### Selection of a crystal with a given Debye temperature from crystals of three elements

The question is which of 9 crystals of three elements has a Debye temperature equal to 318.11 K to within 7.00 K. Candidates are calculated one after another with SevenNet-0, using SevenNet. Values of volume per atom for all candidates are available from earlier calculations and are given in the table.

```
candidate                  volume per atom (Å³)
LiI3O8 (P-4)                               15.8
InFeO3 (cubic perovskite)                  11.4
Al2NiCu (Cm)                               12.8
AlCo2Mo (P4/mmm)                           12.3
NbSiC2 (Cm)                                11.6
CdHgS2 (P3m1)                              26.7
HfCdN2 (P3m1)                              13.8
Cd2TeSe (P4/mmm)                           26.5
NiPtRu2 (P3m1)                             13.5
```

Selection rule, valid for crystals of three elements: a larger volume per atom mostly indicates a lower Debye temperature, according to earlier results.

1. The search begins with Al2NiCu, which gives 337.10 K.
2. Since the value exceeds the target, the search moves to a larger volume per atom. HfCdN2, at 13.8 Å³, gives 313.65 K.

This crystal is the one sought, and the search ends.